For W3MoTe8 (Pm), we seek the share of Te replaced by Se that yields a formation energy of -0.138 eV/atom to within 0.005 eV/atom, by means of PBE+D3(BJ) calculations in VASP 6.6.1. Runs are available exclusively at 0, 12.5, 62.5, 75 and 100 %, and no intermediate settings were examined.

The first calculation, at 75 %, gives -0.397 eV/atom. The value is too low. Since one run alone does not show which way to proceed, a further run is made at 12.5 %, which yields -0.149 eV/atom.

The direction of the last step was correct but its size too small. Continuing to 0 % gives -0.124 eV/atom. The search terminates without success. The settings 0 % and 12.5 %, which are neighbours in the available range, bracket -0.138 eV/atom without either meeting the tolerance. Of these, 12.5 % comes closest, with -0.149 eV/atom, and linear interpolation suggests approximately 7 %.